**Screening crystals of four elements by maximum zone-centre phonon frequency without LO shift**

There are 13 crystals of four elements to choose from. We want one with a maximum zone-centre phonon frequency without LO shift of 619.7 cm⁻¹, give or take 20.0 cm⁻¹. We calculate one candidate at a time with SevenNet-0 in SevenNet.

For each candidate, the mean atomic mass is known in advance. The values are listed here.

\begin{tabular}{lrr}
\hline
candidate & structure & mean atomic mass (u) \\
\hline
PdPt3Si2Ge2 & Pm & 111.64 \\
ZrMoCN & R3m & 53.30 \\
Al4CoNiRu2 & R-3m & 53.46 \\
CaHgC2O6 & R-3 & 36.07 \\
Sr2TiNbO6 & P4/mmm & 41.20 \\
ZrHfSO & P3m1 & 79.44 \\
TaNb5C3N3 & Cm & 60.29 \\
WGe2SnO8 & P2/m & 47.98 \\
Sr2ZrHfO6 & C2/m & 54.09 \\
Hf2NbGeO8 & C2/m & 54.21 \\
ScAlIn2O6 & P-6m2 & 39.76 \\
TaNbAl2Se8 & C2/m & 79.97 \\
BaNb2PbO6 & P4/mmm & 62.63 \\
\hline
\end{tabular}

For crystals of four elements, earlier results show that the mean atomic mass and the maximum zone-centre phonon frequency without LO shift mostly move in opposite ways. So a higher mean atomic mass points to a lower maximum zone-centre phonon frequency without LO shift. I chose candidates with this in mind. First we calculate WGe2SnO8. It gives 758.4 cm⁻¹. That value is too high. We move to a higher mean atomic mass and take TaNb5C3N3, whose mean atomic mass is 60.29 u. The result is 593.3 cm⁻¹. A straight line through the last two results puts the target at a mean atomic mass of about 58.32 u. Of the crystals left, Hf2NbGeO8 comes closest, at 54.21 u. It gives 615.8 cm⁻¹. The value is close enough to 619.7 cm⁻¹. This crystal is the answer.